At which biaxial strain in its plane does the density of states near the Fermi level of TaS2 (single layer) reach 0.475 states/eV per atom, within 0.004 states/eV per atom? Calculations with MS2 in GPAW 26.7.0 are used to answer this question. Calculations are available only at the following settings: -1, 0, +1 and +2 %.

At 0 %, the starting point, the calculation returns 0.485 states/eV per atom. The result is too high. To learn which way the value moves, a second calculation is made at +1 %, which returns 0.513 states/eV per atom. The change was in the wrong direction, and the next calculation is placed on the other side, at -1 %. The result is 0.466 states/eV per atom. No setting met the target. The results at -1 % and 0 %, which are neighbouring settings, bracket 0.475 states/eV per atom, yet neither lies within the tolerance. The closer of the two is -1 %, at 0.466 states/eV per atom, and a straight-line interpolation between them reaches the target near -0.5 %.